PBE calculations in GPAW, done one candidate at a time, are used to find which of 14 crystals that contain selenium has a Fermi velocity within 0.20 ×10⁵ m/s of 2.96 ×10⁵ m/s. The atomic positions and cell shapes had already been relaxed with PBEsol, not with the method used for these calculations. The table gives the known mean atomic mass of every candidate.

```
candidate    structure  mean atomic mass (u)
VSe          NiAs type                    65
NbSe2F          P4/mmm                    67
AgSe       zinc blende                    93
Mn2SeS           P-6m2                    55
CsGaSeO           Pmm2                    74
CdSnTeSe           R3m                   109
AlAuSe2           P3m1                    95
Zn2TeSe          P-6m2                    84
GaAuSe2           P3m1                   106
ZnSnTeSe           R3m                    98
Hg2SeS            R-3m                   128
AuSe              C2/m                   138
HgPbTeSe        P4/mmm                   154
NiSe          P4_2/mmc                    69
```

Earlier results for crystals that contain selenium show that those with a higher mean atomic mass mostly have a higher Fermi velocity, and we use this to guide the choice.

First, NbSe2F is calculated, with a result of 5.62 ×10⁵ m/s. The result is too high. Going to a lower mean atomic mass leads us to Mn2SeS (mean atomic mass 55 u), with a result of 2.93 ×10⁵ m/s. That is within the tolerance, so the search ends with this crystal.